One at a time, 9 crystals of space group C2/m that contain oxygen are calculated with r2SCAN in GPAW until one shows a band gap of 5.297 eV, within 0.200 eV.

Listed below is the mean nearest-neighbour distance of each candidate, taken from earlier calculations.

```json
[
  {"candidate": "Ta2O5", "mean nearest-neighbour distance (Å)": 1.87},
  {"candidate": "Li2CO3", "mean nearest-neighbour distance (Å)": 1.55},
  {"candidate": "Mg2Mn3O8", "mean nearest-neighbour distance (Å)": 1.91},
  {"candidate": "HfSi3O8", "mean nearest-neighbour distance (Å)": 1.81},
  {"candidate": "Ti3WO8", "mean nearest-neighbour distance (Å)": 1.96},
  {"candidate": "Ca2Mn3O8", "mean nearest-neighbour distance (Å)": 1.95},
  {"candidate": "V2Mn2O7", "mean nearest-neighbour distance (Å)": 1.79},
  {"candidate": "MgH4Cl2O2", "mean nearest-neighbour distance (Å)": 1.37},
  {"candidate": "Si3GeO8", "mean nearest-neighbour distance (Å)": 1.78}
]
```

For crystals of space group C2/m that contain oxygen, earlier results indicate that the band gap is mostly smaller where the mean nearest-neighbour distance is larger. The search uses this as a guide. The search starts with V2Mn2O7, which gives 0.531 eV. Since the result is too low, the next candidate has a smaller mean nearest-neighbour distance. This is MgH4Cl2O2, at 1.37 Å, and it gives 6.142 eV. That is too high, so a crystal with a larger mean nearest-neighbour distance comes next: Li2CO3, whose mean nearest-neighbour distance is 1.55 Å. It gives 5.315 eV. Since this is within the tolerance of the target value, this crystal is the one that was looked for, found after three runs.